The task is to identify, among 9 sheets that contain tantalum, one with a work function of 5.60 eV within 0.02 eV. Calculations with r2SCAN+D3(BJ) in the unnamed code are carried out for one candidate at a time.

Earlier calculations give the following values of the mean nearest-neighbour distance for the candidates.

| candidate | form | mean nearest-neighbour distance (Å) |
|---|---|---|
| TaWMoS6 | 2 layers | 2.4091 |
| HfTaNb2S8 | 2 layers | 2.4683 |
| Hf3TaSe6S2 | single layer | 2.5831 |
| TaMo3Se8 | 2 layers | 2.5323 |
| TaMo4Se10 | single layer | 2.5312 |
| TaS2 | 5 layers | 2.4645 |
| Ta5Te2 | single layer | 2.8722 |
| Ta3NbS8 | 2 layers | 2.4650 |
| ZrTaSn2Se8 | 2 layers | 2.6376 |

Earlier results for sheets that contain tantalum show that those with a larger mean nearest-neighbour distance mostly have a smaller work function, and this guides the choice of candidates.

The search started from Ta5Te2, for which the calculated work function is 3.82 eV. The last result is too low, so a crystal with a smaller mean nearest-neighbour distance was taken next: HfTaNb2S8, with a mean nearest-neighbour distance of 2.4683 Å. It gave 5.61 eV. This identifies the crystal sought, and no further candidates need to be examined.